**Finding the biaxial strain in the (0001) plane that gives Nb4BPTe2 (P-3m1) the wanted strain normal to the plane**

The goal is a strain normal to the plane of 1.79 % for Nb4BPTe2 (P-3m1), within 0.20 %. We change the biaxial strain in the (0001) plane and calculate the strain normal to the plane with PBE, using GPAW 26.7.0. The available settings are -1.5, -0.75, +0.75 and +1.5 %. No other values can be used.

Run 1 is at +1.5 %. We get -1.65 %. So far the result is too low. We use a known fact here: a crystal that is stretched in a plane usually gets thinner across it. This points to -0.75 %, which gives 0.88 %.

From the last two runs, a straight line points to about -1.56 %. We use -1.5 %, the nearest available setting. The result is 1.74 %. The result is within the tolerance. The search is done.